Among 13 crystals that contain copper, the one with a transverse speed of sound of 3.972 km/s, within 0.080 km/s, is sought. The transverse speed of sound is calculated with PBE in GPAW for one candidate at a time. Earlier calculations provide the volume per atom for each candidate. These values are collected below.

```
candidate              volume per atom (Å³)
Al3NiCu2 (P-3m1)                     12.878
CuAgCl2 (P4/mmm)                     19.834
Cu2GeO2 (C2/c)                       13.361
NiCu (P4/mmm)                        11.386
AlNiCu2 (P2/m)                       12.217
CuCl (wurtzite)                      20.139
Cu6AuPt (Fm-3m)                      13.323
GaCuSi (half-Heusler)                16.573
AlCoCu (half-Heusler)                14.280
BaCuRuAs2 (I-4m2)                    21.740
Al3Cu (Cu3Au type)                   15.226
Cu2PdPt (C2/m)                       13.950
AlCuO2 (R-3m)                        10.346
```

For crystals that contain copper, it is known from earlier results that a larger volume per atom is mostly accompanied by a lower transverse speed of sound. This trend is used to select the next candidate.

The search starts with Cu6AuPt, which gives 2.188 km/s. This result is below the target, so a crystal with a smaller volume per atom is taken next: AlCuO2, whose volume per atom is 10.346 Å³. It gives 3.983 km/s. With this result inside the tolerance, the crystal is identified as the one sought, after two runs.